## Tuning the density of Mg2GeSnO6 (R3) by biaxial strain in the (0001) plane

The aim was to find the biaxial strain in the (0001) plane at which the density of Mg2GeSnO6 (R3) reached 5.10 g/cm³, within 0.01 g/cm³. This was done with PBE calculations in VASP 6.6.1. Runs were possible at -0.5, 0, +0.5 and +1 % and at no intermediate or further settings.

The search began at 0 %, which gave 5.14 g/cm³.

Because stretching a crystal usually lowers its density, and the value obtained so far was too high, the appropriate next setting was +1 %. It gave 5.07 g/cm³.

A linear estimate from the last two runs put the target at about +0.57 %, so the next run was made at the nearest available setting, +0.5 %. It gave 5.10 g/cm³.

This met the target within the tolerance, which concluded the search.